**Determining the biaxial strain in the (001) plane that yields a target volume per atom in AlAs (zinc blende)**

The question considered here is which biaxial strain in the (001) plane brings the volume per atom of AlAs (zinc blende) to 22.868 Å³, to within 0.050 Å³. It is answered by calculations in Quantum ESPRESSO with AM05. Runs were possible at -3, -2, -1 and 0 % only, and the discussion below is confined to these settings.

The first calculation, at -1 %, gives 22.777 Å³.

At 0 %, the calculation gives 23.018 Å³. This setting was selected because the preceding value was too low and because stretching a crystal usually gives it more volume. Although the target of 22.868 Å³ falls between the results obtained for -1 % and 0 %, which are neighbouring settings, neither result lies within the tolerance. Of the two, -1 % comes closest, giving 22.777 Å³. A straight line drawn between the two results would meet the target at roughly -0.6 %.